For TaNbRu2 (P4/mmm), the biaxial strain in the (001) plane giving a mean nearest-neighbour distance of 2.717 Å, to within 0.001 Å, was sought through a series of calculations with PET-OMat-S in UPET 0.3.1. The runs were restricted to the following settings: -3.6, -2.4, -1.2 and 0 %.

Starting at 0 %, the calculation returned 2.723 Å. The result up to this point was too high. Because stretching a crystal usually moves its atoms apart, the setting was changed to −1.2 %. This gave 2.717 Å. The result lay within the tolerance around the target of 2.717 Å, so no further run was made.